This entry records a search for the share of Zn replaced by Mg at which ZnCl2 (Pna2_1) attains a volume per atom of 27.9 Å³ to within 0.2 Å³, using PBEsol in VASP. Calculations for this entry are available only at 0, 25, 50, 75 and 100 %.

The opening run is made at 100 % and comes out at 28.8 Å³. Too high at the extreme setting, so the next run moves inward. At 75 % the result is 27.8 Å³.

This result lies within the tolerance, and the search ends. Exactly 27.9 Å³ would correspond, by interpolation between the runs, to about 77.5 %.